Screening sheets that contain lead by energy above the bulk

Looking among 15 sheets that contain lead for an energy above the bulk of 0.394 J/m² within 0.020 J/m². Energy above the bulk is calculated for one candidate at a time, with PBE+D3(BJ) in VASP 6.6.1.

The mean nearest-neighbour distance of each candidate is known from earlier calculations.

```
candidate          form  mean nearest-neighbour distance (Å)
SnPb3O4        2 layers                                2.215
HgPbTeSe       2 layers                                2.812
Al2GePbI2  single layer                                2.831
MgPbO2         4 layers                                2.099
SrPbI2Br2      2 layers                                3.118
MgPb3I8    single layer                                3.108
HfPbPN     single layer                                2.398
SnPb3I8        2 layers                                3.221
PbI2       single layer                                3.245
SiPbN2         3 layers                                1.889
CdPb3O4        2 layers                                2.308
SnPbO2     single layer                                2.281
SiPbCS     single layer                                2.033
MnPbI2Cl2  single layer                                2.752
SiPbAs2        2 layers                                2.461
```

For sheets that contain lead, earlier results link a larger mean nearest-neighbour distance mostly to a lower energy above the bulk, which guides the next choice.

Run 1 is MgPb3I8, with energy above the bulk at 0.199 J/m². The result is too low, so SiPbAs2 follows, its mean nearest-neighbour distance smaller at 2.461 Å. Result 0.282 J/m². The value lies below the target, and a candidate with a smaller mean nearest-neighbour distance is taken: MgPbO2 (2.099 Å), which gives 0.386 J/m². It is within tolerance, so this is the crystal sought.